A search was made for the thickness of a film with (100) faces at which the mean nearest-neighbour distance of TaW (Cmmm) equals 2.6738 Å to within 0.0020 Å, using LDA as implemented in the unnamed code. Calculations are available only at 6.4, 8, 9.6 and 11.1 Å, so the search is confined to these settings.

The first calculation, at 6.4 Å, gives 2.6230 Å.

With the first run placed at one end of the range of settings and its result too low, the remaining candidates all lay on one side, and the following run, at 9.6 Å, gave 2.6699 Å.

Since the change was in the right direction but too small, a run at 11.1 Å follows, which gives 2.6739 Å.

This is close enough to the target of 2.6738 Å, and the search ended after three runs.